Strain along [001] under uniaxial stress as a control parameter for the minimum direct gap of BiO2 (C2/c)

The aim was to identify the strain along [001] under uniaxial stress at which BiO2 (C2/c) has a minimum direct gap of 3.094 eV, within 0.010 eV. To this end, HISS calculations were carried out with the unnamed plane-wave code. Only the settings 0, +1, +2 and +3 % could be sampled in the calculations.

A first run at 0 % gave 3.317 eV. The first run sat at the edge of the available settings and exceeded the target. The search therefore moved inward to +1 %, where the result was 3.314 eV. Since the previous change was insufficient though correct in direction, the next run was made further on, at +2 %, yielding 3.262 eV. A further step in the same direction was taken to +3 %, because the previous one had fallen short. This gave 3.096 eV. The deviation from the target of 3.094 eV is smaller than the tolerance, and the search was stopped at this point.